This section determines, by calculation with MACE-MPA-0 in MACE, the biaxial strain in the (001) plane that gives ZnCdSeS (Pmm2) a density of 4.907 g/cm³ to within 0.006 g/cm³. At settings other than -3, -2, -1 and 0 %, no runs could be done.

The search begins at 0 %, where the result is 4.827 g/cm³.

The current result is too low, and stretching a crystal usually lowers its density. This fixes the side on which the next setting is chosen. At −2 % the calculation gives 4.905 g/cm³. The deviation from the target is now within the tolerance, and the search is concluded.